The target is a lattice parameter b of 5.69 Å (within 0.02 Å) for WMoTe4 (single layer). Calculations with PBE in Quantum ESPRESSO 7.5 locate the required share of Te replaced by S. We considered exclusively the values 0, 25, 50, 75 and 100 %.

The first run, at 50 %, gives 5.76 Å. Above target after one run, the search continues at 75 %, with a result of 5.64 Å. Between the adjacent settings 50 % and 75 %, the results enclose the target of 5.69 Å. Neither lies within the tolerance, however. The best available setting is 75 %, giving 5.64 Å. A linear estimate puts the target at roughly 65 %.